MoSe2 (P6_3/mmc): finding the biaxial strain in the (0001) plane that gives the wanted density

At what biaxial strain in the (0001) plane does the density of MoSe2 (P6_3/mmc) reach 7.746 g/cm³, within 0.020 g/cm³? We answer this with PET-OMAD-S+D3(BJ) calculations in UPET. Keep the available settings in mind. They are -3, -2, -1 and 0 %, and nothing in between.

The first run, at 0 %, gives 7.527 g/cm³. The last value was too low. Since stretching a crystal usually lowers its density, the right move is toward -1 %. The result there is 7.640 g/cm³.

A straight line through the last two points meets the target at roughly -1.9 %. So we try -2 % next. The result is 7.753 g/cm³. This is close enough to the target of 7.746 g/cm³, and we stop after three runs.